Here there are 8 crystals of space group R3m, and the goal is the one whose minimum direct gap comes to 0.300 eV, within 0.070 eV. Each candidate is calculated separately with RPBE, using GPAW. The geometries used here come from an earlier relaxation with PBEsol. The table below gives the mean atomic mass, which we already have for each candidate.

```
candidate  mean atomic mass (u)
ScAgS2                     54.2
InAgAsCl                   83.3
InAuAsCl                  105.5
AlInAsP                    61.9
GaAlP2                     39.7
AlBP2                      24.9
K2TeI3Br3                  91.8
InCuAsCl                   72.2
```

Earlier results for crystals of space group R3m show that a higher mean atomic mass mostly goes with a smaller minimum direct gap, and we use that to pick the next candidate.

Our first pick is InAgAsCl. It comes out at 0.468 eV.

We're above the target, so we pick K2TeI3Br3, whose mean atomic mass of 91.8 u is higher. That gives 1.804 eV.

The rule of thumb let us down with K2TeI3Br3, whose result moved away from the target. The mean atomic mass is only part of the picture, and we continue. We're above the target, so we pick InAuAsCl, whose mean atomic mass of 105.5 u is higher. That gives 0.303 eV.

That settles it: this crystal is the one we were looking for.